12 crystals that contain lead are candidates. Goal: maximum zone-centre phonon frequency without LO shift 782.78 cm⁻¹ within 20.00 cm⁻¹. The maximum zone-centre phonon frequency without LO shift of each is computed in turn with PBEsol in the unnamed code. The table below lists the volume per atom of every candidate, taken from earlier calculations.

```
candidate           volume per atom (Å³)
BaZr2PbO6 (I-42m)                   14.2
SrSn2PbO6 (P4/mmm)                  13.4
VPbO3 (P4mm)                        13.3
Zn5PbTe5Se (P3m1)                   29.2
BaHf2PbO6 (Imm2)                    14.3
LiPbP (P4_2/mmc)                    25.3
CaTi2PbO6 (I-42m)                   11.6
Ba2TiPbO6 (Amm2)                    14.4
ZnPb2H6 (I4/mmm)                    11.2
GePb4C3 (P-4m2)                     21.5
MgPb2S3 (P-3m1)                     22.9
CuPbAs (P4_2/mmc)                   25.8
```

Earlier results for crystals that contain lead show that those with a larger volume per atom mostly have a lower maximum zone-centre phonon frequency without LO shift. This guides the choice of candidates.

1. CuPbAs is calculated first: 351.46 cm⁻¹.
2. Below target. Ba2TiPbO6, whose volume per atom is smaller at 14.4 Å³, gives 681.55 cm⁻¹.
3. The value is too low. CaTi2PbO6, with a smaller volume per atom of 11.6 Å³, comes next and gives 796.78 cm⁻¹.

This is the crystal that was sought. The search ends.